The task here is to find the shear strain between [010] and [001] that brings the median optical transition energy of Si5SnN8 (Pm) to 12.048 eV, with a tolerance of 0.005 eV. The answer comes from calculations with r2SCAN (shifted to the DD-RSH-CAM gap) using VASP. Calculations are available only at the following settings: 0, +2.25, +4.5 and +6.75 %.

The first run, at 0 %, gives 12.073 eV.

Since the first run already sat at one end of the range of settings and its value was too high, the remaining candidates all lie on one side of it. Of these, +2.25 % comes next, and it gives 12.045 eV.

This is within the tolerance of the target, so the search ends here.

If we interpolate between the runs, exactly 12.048 eV corresponds to about +2.01 %.